Can one of 12 crystals that contain chlorine reach a formation energy of -0.43 eV/atom? A match within 0.07 eV/atom counts. We test candidates one after another with PBEsol, run in VASP 6.6.1.

For each candidate, the mean nearest-neighbour distance comes from earlier calculations. They are listed here.

| candidate | structure | mean nearest-neighbour distance (Å) |
|---|---|---|
| CuAgBrCl | P3m1 | 2.38 |
| BaSrBiCl | P4/mmm | 3.30 |
| Ni2NCl | P3m1 | 1.91 |
| Tl2SnCl6 | Fm-3m | 2.67 |
| Na5Br2Cl3 | C2/m | 2.80 |
| Rb2TeI3Cl3 | R3m | 2.92 |
| Cs2Pb2IBr2Cl3 | Fmmm | 3.12 |
| Cs2Au2Br3Cl3 | Fmm2 | 2.66 |
| Rb2CaSnBrCl5 | Amm2 | 2.85 |
| AgAuCl2 | R-3m | 2.72 |
| TaAlP2Cl2 | P2/m | 2.33 |
| NiAgPCl | R3m | 2.33 |

A rule of thumb guides the next pick. In earlier results for crystals that contain chlorine, those with a larger mean nearest-neighbour distance mostly have a lower formation energy.

First up is Rb2TeI3Cl3, with a formation energy of -1.13 eV/atom.

That is too low. So the next crystal should have a smaller mean nearest-neighbour distance. We pick CuAgBrCl, with 2.38 Å. It gives -0.38 eV/atom.

The result is within the tolerance of the target value. This crystal is the answer.